A search of crystals of space group Pa-3 for a given lattice parameter a

Given 13 crystals of space group Pa-3, we look for one whose lattice parameter a equals 6.545 Å within 0.060 Å, calculating candidates one by one with r2SCAN+rVV10 in VASP. The candidates and their known mean atomic masses:

| candidate | mean atomic mass (u) |
|---|---|
| PdS2 | 57 |
| WS2 | 83 |
| CrSe2 | 70 |
| RuSe2 | 86 |
| Te2C | 89 |
| TiSe2 | 69 |
| PdSe2 | 88 |
| NiSe2 | 72 |
| HfS2 | 81 |
| PdTe2 | 121 |
| N | 14 |
| InAs | 95 |
| P | 31 |

In earlier results for crystals of space group Pa-3, crystals with a higher mean atomic mass mostly have a larger lattice parameter a. This rule, which applies to crystals of space group Pa-3, directs the search. The first candidate is Te2C. Its lattice parameter a comes out as 7.524 Å. This result is too high. A crystal with a lower mean atomic mass is tried next. That is P, with a mean atomic mass of 31 u. It gives 6.524 Å. This crystal is the one sought, and the search ends.